Target: a volume per atom of 28.514 Å³ for HgSe (zinc blende), within 0.050 Å³. To get there, the pressure is changed and each run is calculated in VASP 6.6.1 with PBEsol. We can set up runs at 0, 0.5, 1 and 2 GPa and at no other setting.

First run at 0 GPa: 29.020 Å³. So far the value is too high. Known from physics: pressure lowers the volume per atom. Next run uses 1 GPa and gives 28.487 Å³. Close enough to 28.514 Å³. Stopped after two runs. An interpolated estimate for exactly 28.514 Å³ is about 0.949 GPa.